## Matching a wanted band gap within crystals of space group C2

Target: a band gap of 4.73 eV, with a tolerance of 0.10 eV, from a pool of 9 crystals of space group C2. We calculate candidates one by one with mBJ in VASP 6.6.1. We used structures already relaxed with PBE and did not relax them again.

We already have the mean atomic mass of each candidate, shown below.

```
candidate    mean atomic mass (u)
Al2Ag2TeSe3                    79
Al2Cu2TeSe3                    68
Si2SnSe6                       72
ScInSi2O7                      30
TiSi2O6                        22
Li2Al2TeSe3                    54
Li2TaNbO6                      38
Al2Au2TeSe3                   102
Ga2Ag2SeS3                     66
```

Among crystals of space group C2, a higher mean atomic mass has mostly gone with a smaller band gap in earlier results. That guides which candidate we try.

1. The first candidate is ScInSi2O7, and its band gap comes out as 5.57 eV.
2. Above the target, so a higher mean atomic mass is next: Li2TaNbO6 with 38 u. Result: 4.72 eV.

The search stops with this crystal, since it is the one we were looking for.